Using PBEsol in the unnamed code, we calculate the band gap of one candidate at a time, looking among 11 films that contain indium for one that gives 1.127 eV within 0.070 eV. The table below lists the mean nearest-neighbour distance of each candidate, taken from earlier calculations.

```json
[
  {"candidate": "AlInAsP(11-20)", "crystal structure": "R3m", "film": "12.2 Å", "mean nearest-neighbour distance (Å)": 2.437},
  {"candidate": "In3Au2Sn(10-11)", "crystal structure": "R-3m", "film": "4.0 Å", "mean nearest-neighbour distance (Å)": 2.776},
  {"candidate": "In5Bi2P3(100)", "crystal structure": "I-4m2", "film": "8.8 Å", "mean nearest-neighbour distance (Å)": 2.611},
  {"candidate": "ScIn3C3(11-20)", "crystal structure": "P-6m2", "film": "9.5 Å", "mean nearest-neighbour distance (Å)": 2.149},
  {"candidate": "In3Ru(100)", "crystal structure": "P4_2/mnm", "film": "17.5 Å", "mean nearest-neighbour distance (Å)": 2.655},
  {"candidate": "Al3InN4(11-20)", "crystal structure": "P3m1", "film": "4.8 Å", "mean nearest-neighbour distance (Å)": 1.865},
  {"candidate": "AlGaInP3(010)", "crystal structure": "Imm2", "film": "4.0 Å", "mean nearest-neighbour distance (Å)": 2.327},
  {"candidate": "In3AsP2(100)", "crystal structure": "Imm2", "film": "4.2 Å", "mean nearest-neighbour distance (Å)": 2.506},
  {"candidate": "In5AsP3N(010)", "crystal structure": "Imm2", "film": "8.2 Å", "mean nearest-neighbour distance (Å)": 2.418},
  {"candidate": "In4CuAg(110)", "crystal structure": "Cmme", "film": "9.4 Å", "mean nearest-neighbour distance (Å)": 2.698},
  {"candidate": "In6PN5(10-10)", "crystal structure": "P31m", "film": "5.5 Å", "mean nearest-neighbour distance (Å)": 2.119}
]
```

Among films that contain indium, earlier results show that the band gap is mostly smaller when the mean nearest-neighbour distance is larger. This guides our choice of candidate.

The first candidate is In5AsP3N(010), and its band gap comes out as 0.330 eV. Too low. The next candidate should have a smaller mean nearest-neighbour distance, so we take ScIn3C3(11-20), at 2.149 Å, and get 0.000 eV. The result for ScIn3C3(11-20) moved away from the target, against the rule of thumb. So the mean nearest-neighbour distance is not all that counts, and we go on with the search. To bring the value up toward the target, we try Al3InN4(11-20), with a smaller mean nearest-neighbour distance of 1.865 Å. The result is 1.142 eV. This lies within the tolerance, so the search ends with this crystal.